The aim is a mean nearest-neighbour distance of 2.509 Å for RuSi (CsCl type), within 0.002 Å, by changing the biaxial strain in the (001) plane. Each setting was calculated with PBEsol, using VASP. Keep in mind that we can only run the calculations at -2, -1, 0, +1 and +2 %, so the answer has to be one of those settings.

At 0 %, the starting point, the result is 2.521 Å.
The current result is too high, and stretching a crystal usually moves its atoms apart. Putting those two together, the next setting to try was −1 %. It gave 2.509 Å.
Since this is within the tolerance, the search is finished, with two runs in total.